Our aim is to tune the strain along [110] under uniaxial stress until the volume per atom of Nb (bcc) equals 18.987 Å³ within 0.007 Å³, with every step computed using GFN1-xTB in tblite 0.8.0. For this question we are restricted to runs at -3, -2, -1 and 0 %.

At 0 %, the initial run gives a value of 19.105 Å³.

The result up to this point is too high. It is known that stretching a crystal usually gives it more volume, so the setting has to be shifted accordingly, and with -1 % the calculation gives 19.046 Å³.

A straight line through the last two runs reaches the target at about -2.0 %. The nearest available setting is -2 %, and there the result is 18.987 Å³.

This lies within the tolerance of the target, so the search ends here.